Our target is an effective electron mass of 2.46 mₑ for Ta2O5 (Cm), within 0.01 mₑ, and the setting to vary is the shear strain between [001] and [010]. Each run is an LDA calculation in VASP 6.6.1. Only certain settings are open to the calculations here, namely 0, +0.75, +1.5 and +2.25 %.

The first run, at 0 %, gives 2.43 mₑ.

The search began at an extreme setting, and the result came out too low. That leaves settings on one side only. Trying +0.75 % next gives 2.45 mₑ.

Close enough to the target of 2.46 mₑ, that result ends the search.